**Finding the biaxial strain in the (001) plane that gives AlInAg2Te4 (I-4) a prescribed volume per atom**

Calculations with PET-MAD-S 1.6 in UPET are used to determine the biaxial strain in the (001) plane at which the volume per atom of AlInAg2Te4 (I-4) equals 32.609 Å³, within 0.030 Å³. Only a limited set of settings is available for the calculations, namely -1.6, -0.8, 0, +0.8 and +1.6 %.

The first run, at 0 %, gives 32.334 Å³.
It is known that stretching a crystal usually gives it more volume. With the current value too low, the setting is therefore moved to +0.8 %, and 32.478 Å³ is obtained.
A straight line through the last two runs reaches the target at about +1.53 %. The nearest available setting is +1.6 %, which gives 32.610 Å³.
The target of 32.609 Å³ is thus met within the tolerance, and the search is complete after three runs.